The question here is which of 9 crystals of space group P4/mmm has an elastic constant C13 of 104 GPa, within 6 GPa. The elastic constant C13 is calculated with PBEsol in Quantum ESPRESSO, one candidate at a time.

Earlier calculations give the formation energy for every candidate, as shown in the following table.

| candidate | formation energy (eV/atom) |
|---|---|
| ZrHfC2 | -0.975 |
| Ba2SbF | -2.062 |
| ZnNiAu2 | -0.147 |
| MgZnO2 | -2.081 |
| Ca2SbF | -2.083 |
| VPt | -0.583 |
| Sr2SbF | -2.084 |
| NiPd | 0.038 |
| LiNiO2 | -1.201 |

Earlier results for crystals of space group P4/mmm show that those with a higher formation energy mostly have a higher elastic constant C13. This guides the choice of the next candidate. The first candidate is NiPd, whose elastic constant C13 comes out at 185 GPa. The result lies above the target, so the search moves to a lower formation energy. ZrHfC2, at -0.975 eV/atom, gives 106 GPa. So this is the crystal that was looked for, and no further candidates need to be checked.